Sought: the share of Te replaced by Se at which the formation energy of GeSnSb2Te5 (Cm) reaches −0.202 eV/atom, within 0.008 eV/atom. This is answered by calculations with PBE in VASP 6.6.1. No settings other than 0, 40, 60, 80 and 100 % are available for runs.

First, 40 % is tried, giving −0.164 eV/atom. This is too high. With one run, the direction is not yet known, so a second run is made at 60 %, giving −0.196 eV/atom. The target of −0.202 eV/atom is met within the tolerance. The search is complete after two runs.